The volume per atom is calculated with r2SCAN in the unnamed plane-wave code for one candidate at a time, until one of 10 crystals of space group R-3c gives 10.646 Å³ within 0.400 Å³.

The candidates are listed with their known mean atomic mass.

| candidate | mean atomic mass (u) |
|---|---|
| ScBS3 | 30.39 |
| Zr3O2 | 61.13 |
| ScMnO3 | 29.58 |
| CuPd2Sn3 | 105.42 |
| SrSnO3 | 50.87 |
| ZnCO3 | 25.08 |
| Ti2O3 | 28.75 |
| Hf3O | 137.87 |
| AlGaO3 | 28.94 |
| TiBiO3 | 60.97 |

Among crystals of space group R-3c, a higher mean atomic mass has mostly been found together with a larger volume per atom in earlier calculations, and the search is guided accordingly.

First, AlGaO3 is calculated. Its volume per atom is 9.198 Å³.

Too low. A higher mean atomic mass is chosen next, that of ScBS3 (30.39 u), which yields 19.234 Å³.

The result is too high. ScMnO3, whose mean atomic mass is lower at 29.58 u, follows and gives 10.463 Å³.

This crystal is therefore the one that was sought, and the search ends.